The search covers 12 crystals of three elements for a maximum zone-centre phonon frequency without LO shift of 466.48 cm⁻¹ ± 30.00 cm⁻¹. Each candidate is calculated separately with HSE06 in the unnamed plane-wave code. The table lists the volume per atom of every candidate, taken from earlier calculations.

\begin{tabular}{lrr}
\hline
candidate & structure & volume per atom (Å³) \\
\hline
Nb2CuSi2 & Immm & 14.457 \\
MgSn2Bi2 & R-3m & 29.888 \\
Ti2CuW & P4/mmm & 15.320 \\
TaNi6Si4 & P-6m2 & 11.647 \\
Nb2Co3Mo & R-3m & 13.409 \\
ZrTa3C4 & Pmmm & 11.404 \\
Al3Rh2Ru & P4/mmm & 13.084 \\
LuTaO4 & Cmc2\_1 & 13.094 \\
RuMoGe & P-6m2 & 14.261 \\
Nb2V3Mo & R-3m & 15.352 \\
TaVB4 & Pmma & 8.414 \\
SrGa2Au3 & P6/mmm & 20.795 \\
\hline
\end{tabular}

The choice is guided by earlier results for crystals of three elements: where the volume per atom is larger, the maximum zone-centre phonon frequency without LO shift is mostly lower. Candidate one, Al3Rh2Ru, yields 404.70 cm⁻¹. To raise the value, TaNi6Si4 (volume per atom 11.647 Å³, so smaller) is tried: 453.59 cm⁻¹. The result lies within the tolerance, so the search stops at this crystal.